Here the question was which of 11 crystals that contain silicon reaches a shear modulus of 18.4 GPa, to within 3.0 GPa. The candidates were done one after another with PET-OMat-S in UPET. From earlier calculations, the formation energy of each candidate is already known:

```
candidate,formation energy (eV/atom)
MgZnSiGeN4 (P1),-0.7350
WSi2 (P6_222),-0.2633
CoNiRuSi6 (Imm2),-0.3777
ZrHfTa2Si4 (Pm),-0.6553
CuSi2 (I4/mcm),0.2517
Ti2NiWSi4 (Pm),-0.3853
Co3RuSi8 (R-3m),-0.3979
HfV3Si3Ge (Pm),-0.4027
W2SiGe (Pmmm),0.3542
CoRu3Si8 (Pm-3m),-0.3158
CoAgSiGe (Pmc2_1),-0.0587
```

The choice is guided by earlier results for crystals that contain silicon: in those, a higher formation energy mostly came with a lower shear modulus. For the first run I took ZrHfTa2Si4, and the result is 101.0 GPa. This is more than the target, which points toward a higher formation energy. CuSi2, with 0.2517 eV/atom, gives 18.1 GPa. CuSi2 meets the target with 18.1 GPa, after two runs.